**Adjusting strain along [010] under uniaxial stress to set the volume per atom of AlInBN3 (P2_1)**

The aim was a volume per atom of 10.006 Å³ for AlInBN3 (P2_1), with a tolerance of 0.008 Å³, reached by varying the strain along [010] under uniaxial stress. All runs were done in MACE at the MACE-MPA-0 level. Runs were available for -3.6, -2.4, -1.2 and 0 %, and only for these.

The search began at -3.6 %, which gave 9.963 Å³. The result up to this point was too low, and stretching a crystal usually gives it more volume. The search accordingly moved to -1.2 %, where the value was 10.061 Å³.

From the last two runs, a linear estimate placed the target near -2.5 %. Since -2.4 % was the closest available setting, it was used, giving 10.010 Å³. The search ended here, since the result was within the tolerance.

All runs are collected in the table below, in the sequence in which they were performed.

| strain (%) | volume per atom (Å³) |
|---|---|
| -3.6 | 9.963 |
| -1.2 | 10.061 |
| -2.4 | 10.010 |